The aim here is to find the share of In replaced by Ga at which InP (zinc blende) has a lattice parameter a of 5.849 Å, to within 0.020 Å, using PET-OMat-S in UPET. The choice is restricted to the settings 0, 25, 50, 75 and 100 %, since runs are possible at these values only.

The search begins at 75 %, with a result of 5.622 Å.

This is too low, and a single run does not show which way to go, so a second run follows at 25 %. It gives 5.845 Å. With the result inside the tolerance around the target of 5.849 Å, the search is complete.